The question was at which strain along [0001] under uniaxial stress Rh (hcp) would have a transverse strain of -0.093 %, to within 0.020 %. Calculations with MEAM in LAMMPS were used to answer it. We were able to run the calculations at -1, -0.5, +0.5 and +1 % and at no other settings.

The first run, at +1 %, gave -0.190 %.
At this point the value was too low. From physics, a crystal that is stretched in one direction usually shrinks across it. Following this, -0.5 % was run next and gave 0.095 %.
From a straight line through the two most recent runs, the target lay at about +0.49 %. The next run was made at +0.5 %, the nearest available setting, and gave -0.100 %.
As this was close enough to -0.093 %, the search was finished.

All the runs described above are listed in the table below, in the order in which they were carried out.

| strain (%) | transverse strain (%) |
|---|---|
| 1 | -0.190 |
| -0.5 | 0.095 |
| 0.5 | -0.100 |